The task is to find the share of Lu replaced by Sc at which LuMg (CsCl type) has a mean nearest-neighbour distance of 3.0812 Å, within 0.0050 Å. I use PBEsol in GPAW 26.7.0 for the calculations. Runs are available at 0, 33.3, 66.7 and 100 % and at no other setting.

The first calculation is at 0 %. It gives 3.1797 Å. My first run already used a setting at one end of the range, and its value came out too high. That leaves only settings on one side, so I try 66.7 % next. It gives 3.0956 Å. That step was in the right direction, though too small. At 100 %, further along, I get 3.0809 Å. Close enough: the search finishes here, after three runs in total. By interpolation between runs, the setting for exactly 3.0812 Å is about 99.3 %.